We ask what pressure brings the lattice parameter c of CoP4 (Immm) to 8.833 Å, allowing a deviation of 0.020 Å. The answer is sought through calculations with PBEsol in VASP 6.6.1. The calculations, however, can be carried out only at the settings 0, 3, 6 and 12 GPa, and the answer must therefore be sought among these values.

A first calculation at 0 GPa yields 9.076 Å.

It is known that pressure usually shortens the lattice parameters. With the current value too high, this fixes the side on which the search must continue, and the run with 6 GPa returned 8.868 Å.

This is closer, though not yet close enough, so we continue in the same direction to 12 GPa, where the result is 8.779 Å.

Between 6 GPa and 12 GPa there is no further setting to try, and neither of them brings the result within the tolerance of the target. The closest approach is that of 6 GPa, which gives 8.868 Å. If the result varied linearly between the two, it would reach 8.833 Å at about 8.4 GPa.